**Matching a target maximum zone-centre phonon frequency without LO shift within crystals of space group R3m**

Target: a maximum zone-centre phonon frequency without LO shift of 684.86 cm⁻¹, within 20.00 cm⁻¹. Candidates: 13 crystals of space group R3m. I calculate them one by one with PET-MAD-S 1.6+D3(BJ), in UPET 0.3.1.

I start from the bulk moduli calculated earlier for each candidate.

| candidate | bulk modulus (GPa) |
|---|---|
| AlGa3TlAs5 | 62.27 |
| ZnHgSeS | 58.76 |
| BeCdSeS | 65.88 |
| In5As3P2 | 61.42 |
| ScSbTeSe2 | 39.82 |
| MgHgTeSe | 43.36 |
| Al2SbAs | 59.52 |
| GaTlGe2Te2 | 30.72 |
| Ga5SbAs4 | 62.09 |
| ZnSnSe2 | 29.94 |
| TiSi4C5 | 201.20 |
| MoSe2 | 41.74 |
| ZnCd4Te3Se2 | 44.73 |

For crystals of space group R3m, I know from earlier results that the maximum zone-centre phonon frequency without LO shift is mostly higher when the bulk modulus is higher. I pick candidates accordingly. The first calculation, for ZnSnSe2, gives 252.87 cm⁻¹. Below target. The next choice is TiSi4C5, with a higher bulk modulus of 201.20 GPa, giving 902.59 cm⁻¹. The result is above the target, so the next pick has a lower bulk modulus. That is BeCdSeS, with 65.88 GPa, and it gives 606.91 cm⁻¹. I made three runs in total and found nothing. Judging by those results and the search rule, the wanted bulk modulus lies between 65.88 GPa and 201.20 GPa. I have no untried candidate there. The closest I got was 606.91 cm⁻¹, for BeCdSeS.